Aim: the biaxial strain in the (11-20) plane that brings the in-plane stress of TiSiC2 (P6_3mc) to 5.8 GPa, within 0.6 GPa. Method: SCAN in VASP. The set of settings I can compute is fixed to -1.6, -0.8, +0.8 and +1.6 %, and no other setting can be checked.

I start at -0.8 %. The result is -3.2 GPa.

The result so far is too low. Since more stretching needs more tensile stress, I move to +1.6 %, which gives 6.2 GPa.

The result lies within the tolerance. I end the search after two runs.

Interpolating the results, exactly 5.8 GPa corresponds to about +1.498 %.